Step by step: choosing the biaxial strain in the (111) plane for a wanted volume per atom in Si (diamond)

We searched for the biaxial strain in the (111) plane at which Si (diamond) had a volume per atom of 19.49 Å³, allowing a deviation of 0.06 Å³. All runs used PBEsol in VASP. We restricted ourselves to -2, -1, 0, +1 and +2 %, because no calculations could be carried out at any other setting.

Our first run was at -1 %. It gave 19.76 Å³.

We were too high at this stage. Since stretching a crystal usually gives it more volume, we moved to -2 %, on the side that should correct this. That run gave 19.46 Å³. Since this was close enough to the target of 19.49 Å³, no further runs were needed.